Calculations with VASP 6.6.1, using HSE06, are employed to determine the pressure at which the band gap of BeTe (zinc blende) equals 2.53 eV to within 0.01 eV. The crystal structures had previously been relaxed with PBEsol. Calculations are, however, available only at 0, 2, 4 and 6 GPa, so the answer must be drawn from these settings alone.

We begin at 4 GPa, which gives 2.45 eV. This is too low, and a single run does not show in which direction to proceed, so a second run is made at 6 GPa. It gives 2.38 eV. Drawing a straight line through the two most recent results, one expects the target at roughly 1.7 GPa. At 2 GPa, the nearest available setting, the value is 2.53 eV. The search ends at 2 GPa, which gives 2.53 eV and thus meets the target of 2.53 eV. It required three runs.